### Pressure needed for a given volume per atom in KLaZr2O6 (Pmm2)

At what pressure does the volume per atom of KLaZr2O6 (Pmm2) come to 14.064 Å³, within a tolerance of 0.030 Å³? Calculations with PBEsol in VASP are used to find out. For this question the available runs cover 0, 2, 4, 6 and 8 GPa only.

A first calculation at 2 GPa returns 13.854 Å³. Given that pressure lowers the volume per atom, a result that is too low calls for a move toward 0 GPa. The run there gives 14.044 Å³. With this the result falls inside the tolerance, so no further runs are needed.